At what pressure does the density of K2TeCl6 (Fm-3m) reach 2.86 g/cm³, to within 0.02 g/cm³? This question is addressed here by calculations with PBEsol in Quantum ESPRESSO 7.5. The set of settings at which calculations were possible is limited to 0, 1, 2 and 4 GPa.

The first calculation, at 0 GPa, gives 2.72 g/cm³. The search has so far produced a value that is too low. As pressure raises the density, the next run is made at 2 GPa, which returns 2.99 g/cm³. A straight line through the preceding two runs meets the target at approximately 1.0 GPa. Since 1 GPa is the nearest setting available, the calculation is made there, giving 2.87 g/cm³. Since this agrees with the target of 2.86 g/cm³ to within the tolerance, the search concludes after three runs.